**Search over share of Se replaced by S for a set mean nearest-neighbour distance of PbSe (single layer)**

Target: a mean nearest-neighbour distance of 2.72 Å for PbSe (single layer), within 0.01 Å. To get there, the share of Se replaced by S is changed and each run is calculated in CP2K with optB88-vdW. Calculations are limited to 0, 37.5, 50, 87.5 and 100 %.

Starting at 100 %, the calculation gives 2.70 Å. With the first run at the end of the range and the result too low, the search can only go one way. 50 % comes next and gives 2.77 Å. The last two runs, joined by a straight line, put the target near 86 %. Next is 87.5 %, the nearest available, with 2.72 Å. Target reached, and the search ends after three runs.